The task is to pick out, from 12 crystals of space group Imm2, a crystal whose effective hole mass is 0.28 mₑ within 0.06 mₑ. Candidates are run one after another with PBEsol in CP2K 2026.2.

The candidates and their band gaps, known from earlier runs:

```
candidate      band gap (eV)
ZnSiO3                  2.45
LaScAl2O6               3.71
LaLuAl2O6               4.37
Al5As4P                 1.37
Cd3Te2Se                0.40
BaSr2CaZr4O12           3.43
Zn3Te2Se                0.92
Al6GaAs6P               1.34
NaLaHf2O6               4.06
RbLiGe2                 0.37
ZnCd2SeS2               0.95
Si2PbC3                 0.59
```

Past results for crystals of space group Imm2: where the band gap is larger, the effective hole mass is mostly larger too. Choosing candidates on that basis. Began with Cd3Te2Se and got 0.11 mₑ. That is below the target. Moved to a larger band gap with Zn3Te2Se, at 0.92 eV. Result: 0.18 mₑ. Linear estimate from the last two results: target near a band gap of 1.66 eV. Closest remaining candidate is Al5As4P (1.37 eV). Result: 0.40 mₑ. From a linear estimate the target should lie at a band gap of about 1.12 eV. The nearest candidate still untried is ZnCd2SeS2, at 0.95 eV, which gives 0.24 mₑ. This is the crystal sought (target 0.28 mₑ). Search stopped after four runs.